Candidates among crystals that contain beryllium for a required density

Among 14 crystals that contain beryllium, the one with a density of 2.03 g/cm³, within 0.10 g/cm³, was sought. The density was calculated for one candidate at a time with PBE in VASP 6.6.1.

Known values of mean atomic mass for the candidates are given in the table.

```json
[
  {"candidate": "Be2B", "structure": "antifluorite", "mean atomic mass (u)": 10},
  {"candidate": "Be3HgO4", "structure": "Amm2", "mean atomic mass (u)": 36},
  {"candidate": "Ca2BeN2", "structure": "I4/mmm", "mean atomic mass (u)": 23},
  {"candidate": "Be12Fe", "structure": "I4/mmm", "mean atomic mass (u)": 13},
  {"candidate": "Be2C", "structure": "antifluorite", "mean atomic mass (u)": 10},
  {"candidate": "BeSiN2", "structure": "I-42d", "mean atomic mass (u)": 16},
  {"candidate": "Be2Si", "structure": "antifluorite", "mean atomic mass (u)": 15},
  {"candidate": "Mg2BeCd2Te5", "structure": "R3m", "mean atomic mass (u)": 92},
  {"candidate": "Sc3BePS4", "structure": "P-43m", "mean atomic mass (u)": 34},
  {"candidate": "BeCd3SeS3", "structure": "P3m1", "mean atomic mass (u)": 65},
  {"candidate": "MgBe2Pb2S5", "structure": "C2/m", "mean atomic mass (u)": 62},
  {"candidate": "La2Be3As4", "structure": "P-6m2", "mean atomic mass (u)": 67},
  {"candidate": "Be2Ge", "structure": "antifluorite", "mean atomic mass (u)": 30},
  {"candidate": "LiBe2GeSn", "structure": "P4/nmm", "mean atomic mass (u)": 43}
]
```

For crystals that contain beryllium, earlier results indicate that the density is mostly higher where the mean atomic mass is higher. This was taken into account when the candidates were chosen.

The calculation for Sc3BePS4, taken first, gave 2.84 g/cm³. A crystal with a lower mean atomic mass was needed after this high value, and BeSiN2, at 16 u, was calculated, giving 3.19 g/cm³. The result for BeSiN2 moved away from the target, contrary to the rule of thumb, so the mean atomic mass does not alone determine the outcome. The search was continued. As the value exceeded the target, Be2B, whose mean atomic mass is lower at 10 u, was calculated next and gave 2.01 g/cm³. With this, the sought crystal was found after three runs in total.